**Search over share of Ni replaced by Au for the distance to the site's neighbours of NiS (NiAs type)**

Goal: find the share of Ni replaced by Au at which NiS (NiAs type) has a distance to the site's neighbours of 2.57 Å, within 0.01 Å. We use PBEsol calculations in VASP 6.6.1. Values are available at 0, 5.56, 8.33 and 16.67 %. Other settings have no entries.

At 5.56 %, the first run gives 2.54 Å. This is too low. One run does not show which way to go, so a second run is made at 16.67 %. It gives 2.57 Å. The result is within the tolerance, so no further run is needed.